The task is to find the share of Ni replaced by Ru at which NiSi2 (fluorite) has a volume per atom of 15.19 Å³, within 0.10 Å³. I use optB88-vdW in SIESTA 5.4.2 for the calculations. For this exercise, runs are possible at 0, 25, 50, 75 and 100 % only.

My first run, at 0 %, gives 13.75 Å³. My first run already used a setting at one end of the range, and its value came out too low. That leaves only settings on one side, so I try 25 % next. It gives 14.17 Å³. According to a linear estimate from the last two runs, about 86 % should hit the target. The nearest available choice is 75 %. It yields 15.25 Å³. The result lies within the tolerance, so I am done after three runs.